We look for the strain along [1-100] under uniaxial stress that brings the density of Bi2Sb2Te3Se3 (R3m) to 7.175 g/cm³ (tolerance 0.005 g/cm³), using PBE+D3(BJ) in VASP 6.6.1. Runs are possible only at -2, -1, 0, +1 and +2 %.

At 0 %, the first result is 7.147 g/cm³.

The value so far is too low. Since stretching a crystal usually lowers its density, the next run uses -1 %. It gives 7.172 g/cm³. This meets the target of 7.175 g/cm³ within the tolerance, and the search stops.